**Picking one of the crystals that contain yttrium by its band gap**

This section searches 14 crystals that contain yttrium for one with a band gap of 1.455 eV. A deviation of 0.090 eV is allowed. Each candidate is calculated separately with rVV10 in VASP 6.6.1. Earlier calculations provide the mean nearest-neighbour distance of all candidates. These values are listed below.

| candidate | structure | mean nearest-neighbour distance (Å) |
|---|---|---|
| YPbAsI2 | P-6m2 | 3.100 |
| Y2Ge2O5 | P-3m1 | 2.318 |
| RbYS2 | R-3m | 2.916 |
| YIr | CsCl type | 2.995 |
| YPbPI2 | P-6m2 | 3.058 |
| YAl3N4 | P-43m | 1.988 |
| YZn | CsCl type | 3.104 |
| Y2Ge2Te5 | P-3m1 | 3.036 |
| YPbSbI2 | P-6m2 | 3.210 |
| YPbI2N | P-6m2 | 2.834 |
| KYS2 | R-3m | 2.878 |
| YTlS2 | R-3m | 2.890 |
| Y2PF3 | Cmmm | 2.279 |
| YGaIn2O6 | P-6m2 | 2.115 |

Earlier results for crystals that contain yttrium show a trend. Those with a larger mean nearest-neighbour distance mostly have a smaller band gap. We use this to guide the choice.

1. First, KYS2 is calculated. The result is 2.250 eV.
2. This is too high. The next choice is YPbSbI2, which has a larger mean nearest-neighbour distance of 3.210 Å. Its result is 0.408 eV.
3. I drew a straight line through the last two results. It meets the target at a mean nearest-neighbour distance of roughly 3.021 Å. Y2Ge2Te5 is nearest to this, with 3.036 Å, and gives 0.900 eV.
4. This result is too low. So the next candidate should have a smaller mean nearest-neighbour distance. I chose YTlS2, with a mean nearest-neighbour distance of 2.890 Å. It gives 1.454 eV.

This crystal meets the target. No further candidates need to be checked.